**Searching crystals that contain silicon for a crystal of given minimum optical phonon frequency**

Among 15 crystals that contain silicon, find one with a minimum optical phonon frequency of 56 cm⁻¹ (tolerance 7 cm⁻¹). Calculations: GFN1-xTB in tblite, one candidate per run.

Known mean atomic mass of each candidate:

```
candidate,mean atomic mass (u)
Si5GeSn2 (Cmm2),56.31
Si4Ge2SnC3 (R3m),41.23
Si6SnC (Cm),37.40
Si3Sn5 (R3m),84.73
Si3Ge5Sn2 (Imm2),68.48
TiSi5N8 (F-43m),21.45
Si3Ge3Sn2 (P3m1),67.45
Si5Sn2Pb (Pm),73.13
Si3Sn7 (R3m),91.52
TiSi5N8 (I-4),21.45
Si3Sn (Fmm2),50.74
Si5SnN8 (Pm),26.51
Si7Ge2Sn7 (P3m1),73.30
Si2PbN4 (I-42d),45.63
SiGe (Ama2),50.36
```

Earlier results for crystals that contain silicon show that a higher mean atomic mass mostly goes with a lower minimum optical phonon frequency, which guides the choice here.

Si3Ge5Sn2 goes first and gives a minimum optical phonon frequency of 43 cm⁻¹.

Too low. A lower mean atomic mass should help, so the next candidate is Si3Ge3Sn2, with a mean atomic mass of 67.45 u. It gives 29 cm⁻¹.

Si3Ge3Sn2 breaks the rule of thumb and moves away from the target. The mean atomic mass isn't everything. As the value fell short of the target, Si5GeSn2, whose mean atomic mass is lower at 56.31 u, was calculated next and gave 51 cm⁻¹.

It matches 56 cm⁻¹, which ends the search after three runs.